Target: a strain normal to the plane of -1.727 % for Si7GeSn2 (R3m), tolerance 0.200 %. Variable: biaxial strain in the (0001) plane. Calculations: GFN1-xTB in tblite 0.8.0. Runs are available only at the following settings: -3, -1.5, +1.5 and +3 %.

The first run, at +1.5 %, gives -0.967 %.

Value so far: too high. Known behaviour: a crystal that is stretched in a plane usually gets thinner across it. Next setting: +3 %, result -1.724 %. The target of -1.727 % is met within tolerance, and the search stops here.